Dependence of the density of SiS2 (I-42d) on share of S replaced by Te

Target: density of SiS2 (I-42d) equal to 3.576 g/cm³ (tolerance 0.100 g/cm³). Varied: share of S replaced by Te. Method: PBE, VASP. The data set contains runs at 0, 25, 50, 75 and 100 % and at no other settings.

A first calculation at 100 % gives 4.426 g/cm³. The search started at an end of the setting range. That run gave a value above the target, so the remaining candidates all lie on one side of it. 75 % is next and gives 4.008 g/cm³. From the last two points, a straight line predicts the target at about 49 %. Running at 50 %, the nearest available value, gives 3.521 g/cm³. That lies within the tolerance, so no further runs are made.